Which of these 11 crystals that contain sulfur has a formation energy of -1.08 eV/atom? We accept anything within 0.05 eV/atom and check candidates one by one with PBEsol calculations in GPAW 26.7.0. To guide the choice we have the mean atomic mass for all candidates, as listed here.

<table>
<tr><th>candidate</th><th>mean atomic mass (u)</th></tr>
<tr><td>SnBiSbS4 (I-4m2)</td><td>82.5</td></tr>
<tr><td>Zn3Hg3SeS5 (P3m1)</td><td>86.4</td></tr>
<tr><td>La2TiVS6 (Fm-3m)</td><td>56.9</td></tr>
<tr><td>NaIn5S8 (F-43m)</td><td>61.0</td></tr>
<tr><td>LiNbS2 (P6_3/mmc)</td><td>41.0</td></tr>
<tr><td>Mg2SnS3 (Immm)</td><td>43.9</td></tr>
<tr><td>CdHg3S4 (P3m1)</td><td>105.3</td></tr>
<tr><td>HgPbSeS (Pmm2)</td><td>129.7</td></tr>
<tr><td>AlCuSeS (Cc)</td><td>50.4</td></tr>
<tr><td>Na2Cd3Se2S2 (Cmm2)</td><td>67.3</td></tr>
<tr><td>Cd4Te2SeS (P3m1)</td><td>102.0</td></tr>
</table>

For crystals that contain sulfur, earlier results suggest that a higher mean atomic mass mostly goes with a higher formation energy. That tells us which candidate to try.

Our first choice is NaIn5S8, and we get -0.67 eV/atom. The result exceeds the target, so a lower mean atomic mass is needed. LiNbS2 has 41.0 u and gives -1.43 eV/atom. A straight line through the two latest results crosses the target at a mean atomic mass of about 50.2 u. So we pick AlCuSeS, with 50.4 u, and get -0.72 eV/atom. From the last two results, a straight line says we need a mean atomic mass of roughly 45.6 u. Among the remaining crystals, Mg2SnS3 is nearest with 43.9 u. Its result is -1.08 eV/atom. That matches the target of -1.08 eV/atom, and we can stop after four runs.